Among 10 crystals that contain vanadium, a crystal with a density of states near the Fermi level of 1.360 states/eV per atom is sought, within a tolerance of 0.040 states/eV per atom. Each candidate is calculated in turn, with PBEsol in Elk. The structures used here are those obtained from a relaxation with PBE.

For all candidates, the mean atomic mass is available in advance. The values are as follows.

```
candidate,structure,mean atomic mass (u)
TiVCo2,Pmm2,54.2
HfVW,Imma,137.8
TiVC2,R-3m,30.7
VC,rock salt,31.5
V3Ge,Pm-3n,56.4
HfTi2V2Si3,Pm,57.5
ZrVC2,R-3m,41.5
NbVC2,P4/mmm,42.0
ScVC2,R-3m,30.0
VNiSi,half-Heusler,45.9
```

Previous results for crystals that contain vanadium point to a common tendency, namely that a higher mean atomic mass mostly accompanies a higher density of states near the Fermi level. This informs the choice. First, V3Ge was calculated, giving 1.474 states/eV per atom. The value lies above the target. The next calculation was for VNiSi, which has a lower mean atomic mass (45.9 u), and the result was 1.359 states/eV per atom. The result matches the target of 1.360 states/eV per atom, so this is the crystal that was looked for. The search took two runs.